Among 12 crystals of space group Amm2, the aim is a maximum zone-centre phonon frequency without LO shift of 750.7 cm⁻¹ (tolerance 50.0 cm⁻¹). Candidates are calculated one by one using PET-MAD-S 1.6 in UPET. The table lists the volume per atom for every candidate, taken from previous calculations.

| candidate | volume per atom (Å³) |
|---|---|
| Al3GeB5 | 10.0 |
| TiAl6Ru3 | 14.1 |
| TiWSi4 | 13.8 |
| NaLiB2H8 | 8.8 |
| GaB3P2N2 | 10.4 |
| SrCa3Zn2As4 | 28.9 |
| Ti3VSi8 | 13.7 |
| ZnSn5BiAsP2 | 27.4 |
| Mg4H7F | 10.2 |
| IrMoO5 | 12.9 |
| Na4Au2SbAs | 24.3 |
| Ta3NbO10 | 17.2 |

Among crystals of space group Amm2, previous calculations indicate that those with a larger volume per atom tend to have a lower maximum zone-centre phonon frequency without LO shift. The search uses this trend.

We start with Ti3VSi8, which gives 478.3 cm⁻¹.

The result falls short of the target. We turn to GaB3P2N2, whose volume per atom is smaller at 10.4 Å³, and obtain 899.1 cm⁻¹.

From a straight line through the latest two points, the target corresponds to a volume per atom of about 11.6 Å³. We calculate IrMoO5 (12.9 Å³), the closest match, and obtain 876.8 cm⁻¹.

No remaining candidate has a volume per atom in the expected range of 12.9 Å³ to 13.7 Å³, a range that follows from the results and the search rule together. The search therefore stops after three runs. The closest result is 876.8 cm⁻¹, for IrMoO5.